## Adjusting the lattice parameter a of Hf3Ti3N4 (R32) by pressure

Calculations with r2SCAN in VASP are carried out at several settings of pressure in order to determine where the lattice parameter a of Hf3Ti3N4 (R32) reaches 5.280 Å, within 0.005 Å. Runs can be carried out at 0, 4, 8 and 16 GPa only.

The first run, at 0 GPa, gives 5.387 Å. At this stage the result is too high. It is known that pressure usually shortens the lattice parameters. The search therefore moves to 8 GPa, where the calculated value is 5.329 Å.

A straight line through the last two runs reaches the target at about 14.8 GPa. The nearest available setting is 16 GPa, which gives 5.278 Å. The result matches the target within the tolerance, and the workflow stops after three runs.